Adjusting share of Te replaced by S to reach a target mean nearest-neighbour distance in LaTe (rock salt)

This search looks for the share of Te replaced by S that brings the mean nearest-neighbour distance of LaTe (rock salt) to 3.19 Å within 0.01 Å. All runs use PET-OMAD-S in UPET. At present, the calculations can be carried out at 0, 33.3, 66.7 and 100 % only.

At 33.3 %, the first result is 2.97 Å. Since the value is too low and a single run gives no direction, 100 % is tried next, with a result of 2.91 Å. Wrong direction. Turning to the other side, 0 % gives 3.19 Å. With this result inside the tolerance, no further runs are needed.